Using CP2K 2026.2 and PBE, we sought the strain along [100] under uniaxial stress at which the minimum direct gap of Sr2MgMoO6 (I4/m) comes to 2.370 eV, with a tolerance of 0.003 eV. Relaxation of the structures was done earlier with PBEsol. No setting other than -2.4, -1.2, 0, +1.2 and +2.4 % can be run.

At 0 %, the starting value is 2.346 eV.

The value is too low. With only one point, the direction is unclear, so we try -2.4 %, which gives 2.377 eV.

With the target between the values at -2.4 % and 0 %, a run at -1.2 % follows, giving 2.360 eV.

The search ends without a match. The target, 2.370 eV, lies between the results for the neighbouring settings -2.4 % and -1.2 %, yet both miss it by more than the tolerance. -2.4 % comes closest, at 2.377 eV. Linear interpolation puts the target near -1.9 %.